### Adjusting biaxial strain in the (010) plane to obtain a given volume per atom for Sc3InO6 (Cm)

Calculations with PET-MAD-S 1.6, run in UPET 0.3.1, are used to locate the biaxial strain in the (010) plane at which the volume per atom of Sc3InO6 (Cm) comes to 12.517 Å³, with a tolerance of 0.030 Å³. Calculations are available at 0, +1.2, +2.4 and +3.6 % and at no other settings.

Starting at 0 % gives a value of 12.319 Å³. It is known that stretching a crystal usually gives it more volume. Given a value that is too low, the search turns to +1.2 %, where the result is 12.528 Å³. Since this falls within the tolerance, the search is complete. By interpolation between the runs, a value of exactly 12.517 Å³ lies at about +1.14 %.